### Worked example: searching films with (10-11) faces for a target ionisation energy

The task: among 9 films with (10-11) faces, find one with an ionisation energy of 4.247 eV, give or take 0.100 eV. Each candidate is calculated separately with PBE, using GPAW. Here is the band gap of each candidate, taken from earlier calculations.

```
candidate        crystal structure             film  band gap (eV)
CaZn2As2(10-11)              P-3m1            6.4 Å          0.919
GeO2(10-11)                 P3_221           10.5 Å          0.967
In2O3(10-11)                  R-3c            4.6 Å          1.060
Ge(10-11)                 P6_3/mmc  7.8 Å, H-capped          0.881
Hf2P2S(10-11)                P-3m1            6.2 Å          0.464
BaMg2Sb2(10-11)              P-3m1           14.9 Å          0.803
MgSiO3(10-11)                  R-3            7.9 Å          3.124
BaCd2As2(10-11)              P-3m1            7.1 Å          0.674
ZnSnO3(10-11)                  R-3            8.9 Å          1.268
```

To choose the next candidate, we use a trend from earlier results for films with (10-11) faces: where the band gap is larger, the ionisation energy is mostly higher too. First up is ZnSnO3(10-11), with a result of 6.836 eV. Since the result exceeds the target, the next candidate has a smaller band gap. This is BaCd2As2(10-11) (0.674 eV), which gives 3.654 eV. A linear estimate from the last two results suggests a band gap of roughly 0.785 eV. We take BaMg2Sb2(10-11), whose band gap of 0.803 eV is nearest, and get 4.599 eV. The search ends without finding a suitable crystal. By our rule and the values computed so far, the band gap should lie between 0.674 eV and 0.803 eV, yet none of the remaining candidates falls there. The closest result was for BaMg2Sb2(10-11), which gave 4.599 eV.